### Finding the pressure that gives MgS (rock salt) a chosen band gap

Our question concerns MgS (rock salt): which pressure yields a band gap of 2.80 eV within 0.01 eV? We proceed by running PBE calculations in the unnamed plane-wave code. Calculations are available only at -2, -1, 0, 0.3, 0.7, 1.5, 3, 5, 7.5 and 10 GPa, so the answer has to be one of these settings.

At 5 GPa, the starting point, the result is 2.88 eV.

The result lies above the target, and the direction is not yet known, so we add a run at 3 GPa. It gives 2.84 eV.

From a straight line through the two latest points, the target should lie at roughly 1.00 GPa. A run at 0.7 GPa, the nearest setting to this, yields 2.78 eV.

Fitting a straight line to the last two runs puts the target at about 1.47 GPa. We take 1.5 GPa, as close as we can get, and find 2.80 eV.

This lies within the tolerance, so 2.80 eV counts as reached after four runs in total.